The task is to find the biaxial strain in the (001) plane that brings the minimum direct gap of TaNbO5 (Pmc2_1) to 3.246 eV, within 0.005 eV, using r2SCAN in VASP. Our options for the calculation are -2.25, -1.5, -0.75 and 0 %. Any answer has to be one of these.

Starting with -2.25 %, the result is 3.283 eV.

Look at where we started: an end of the range, and the value was already too high. Only one direction is left, so we go to -0.75 %, which gives 3.211 eV.

If the change were linear, the target would be at about -1.48 %. Nearest to that is -1.5 %, and the run there gives 3.248 eV.

Here the result is inside the tolerance, and the search is done after three runs.